Locating the thickness of a film with (110) faces at which RuSi (CsCl type) reaches the wanted surface energy

Goal: find the thickness of a film with (110) faces at which the surface energy of RuSi (CsCl type) reaches 1.621 J/m², within 0.004 J/m². We run PBE calculations in FLEUR. The setup allows runs at 6.2, 8.3, 10.4 and 12.5 Å and at no other settings.

We start at 12.5 Å and get 1.596 J/m². The first run sits at an end of the available settings and comes out too low. That leaves settings on one side only. Next is 8.3 Å, which gives 1.642 J/m². Since the results at 8.3 Å and 12.5 Å bracket the target, we try 10.4 Å, which lies in between, and get 1.619 J/m². This is within the tolerance, so the search stops here.

Below, every run from this note appears in the order of execution.

```
thickness (Å)  surface energy (J/m²)
12.5                           1.596
8.3                            1.642
10.4                           1.619
```